## Which of the crystals of space group R3m that contain tin meets a target density of states near the Fermi level

To find a density of states near the Fermi level of 0.547 states/eV per atom, within 0.020 states/eV per atom, among 14 crystals of space group R3m that contain tin, we evaluate the candidates one at a time with PBE in the unnamed plane-wave code. For each candidate, earlier calculations already provide the mean nearest-neighbour distance. The following table summarises these values.

| candidate | mean nearest-neighbour distance (Å) |
|---|---|
| Si3Ge3Sn2C2 | 2.1852 |
| SiSn2Pb5 | 2.8655 |
| Fe3GeSn | 2.5528 |
| SnTeS | 2.8476 |
| Si3Sn2Pb2C3 | 2.1864 |
| Ge3Sn | 2.5473 |
| HgSiSnO | 2.2476 |
| Mg2Sn2As3 | 2.7456 |
| Ge2SnPb | 2.7184 |
| Si2GeSn | 2.4742 |
| Si3Ge2Sn2C3 | 2.1067 |
| CdSnTe3 | 3.0041 |
| SiSn2C5 | 1.7797 |
| GeSn4C3 | 2.2639 |

Among crystals of space group R3m that contain tin, a larger mean nearest-neighbour distance mostly goes with a higher density of states near the Fermi level, as earlier results show. The search uses this to pick candidates.

The first candidate is Si3Ge3Sn2C2, and its density of states near the Fermi level is 0.134 states/eV per atom. Since the value is too low, the search moves to SiSn2Pb5, whose mean nearest-neighbour distance is larger at 2.8655 Å. Its result is 0.269 states/eV per atom. That is too low, so the next candidate has a larger mean nearest-neighbour distance: CdSnTe3, at 3.0041 Å. It gives 0.562 states/eV per atom. This matches the target of 0.547 states/eV per atom, and the search stops after three runs.